We looked for a formation energy of −0.629 eV/atom, within 0.090 eV/atom, among 12 crystals that contain calcium. One candidate at a time was calculated with PBE in the unnamed code. The mean nearest-neighbour distance of each candidate is known from earlier calculations and is listed below.

```
candidate,structure,mean nearest-neighbour distance (Å)
CaBe3O4,I-42m,1.7502
Ca2Sn,P6_3/mmc,3.2806
CaCdPF,P4/nmm,2.5493
Ba4CaZr5O15,Cmmm,2.2667
CaMgGeSe3,P-6,2.7009
CaSbO3,cubic perovskite,2.2633
Ca2InN,Cmcm,2.5288
Ca2TiPbO6,P4/mmm,2.1304
Ca2CuOsO6,Fm-3m,2.0941
Ca2ZrNbO6,I4/m,2.1265
CaTiTeO2,P3m1,2.2195
Ca4MgGe4Pb3,P-43m,3.0424
```

Earlier results for crystals that contain calcium show that those with a larger mean nearest-neighbour distance mostly have a higher formation energy. This trend guides the choice of candidates. We started with Ba4CaZr5O15, which gave −3.249 eV/atom. To raise the result, the next candidate needed a larger mean nearest-neighbour distance. Ca2Sn, with 3.2806 Å, gave −0.646 eV/atom. It is therefore the crystal that was looked for. The search required two runs.